The aim was a mean nearest-neighbour distance of 2.5931 Å for Ni3Cu3Sn2 (Pmm2), within 0.0020 Å, by adjusting the pressure. All runs were PBE calculations in VASP. Bear in mind that the only settings available for runs are 0, 2, 4 and 6 GPa.

A first calculation at 0 GPa came out at 2.6142 Å. So far the value had come out too high. As pressure usually brings the atoms closer together, the sensible next step was 4 GPa, and that run gave 2.5933 Å. That falls within the tolerance, so no further runs were needed.